Tuning the density of MgCdTeS (R3m) through the biaxial strain in the (10-10) plane

To find the biaxial strain in the (10-10) plane at which MgCdTeS (R3m) attains a density of 4.28 g/cm³, within 0.01 g/cm³, we performed a series of PET-MAD-S 1.6 calculations with UPET 0.3.1. Since runs are possible only at 0, +1, +2 and +3 %, the answer is restricted to these values.

At +2 %, the initial run gives 4.19 g/cm³.

It is known that stretching a crystal usually lowers its density. As the current result was too low, this pointed to 0 % as the next setting, and the run there gave 4.28 g/cm³.

This value lies within the tolerance, so the search was complete after two runs.